We have 11 crystals of space group Pm that contain fluorine, and we want to find one with a maximum atomic spin moment of 2.8 μB, within 0.1 μB. The maximum atomic spin moment is calculated with PBE+U in VASP 6.6.1, one candidate at a time.

Here are the candidates together with their volumes per atom, taken from earlier calculations.

```
candidate    volume per atom (Å³)
CsLi3Fe4F12                  12.8
KLi3Fe4F12                   12.3
KNa3Ni4F12                   12.3
KNa3Mn4F12                   13.8
KNa3Co4F12                   12.7
RbFe4Ag3F12                  14.1
Li2V3O4F4                    11.5
Gd3SOF5                      15.0
Al3Co5O9F                    11.9
Na3LiNi4F12                  11.4
NaFe4Ag3F12                  13.4
```

Earlier calculations on crystals of space group Pm that contain fluorine show a trend that guides our choice: crystals of this kind with a larger volume per atom mostly have a larger maximum atomic spin moment. We begin the search with Gd3SOF5. The result is 6.8 μB. The result is above the target. Moving to a smaller volume per atom leads to Al3Co5O9F, whose volume per atom is 11.9 Å³. The calculation gives 2.7 μB. That is within the tolerance, which means we have found the crystal we wanted.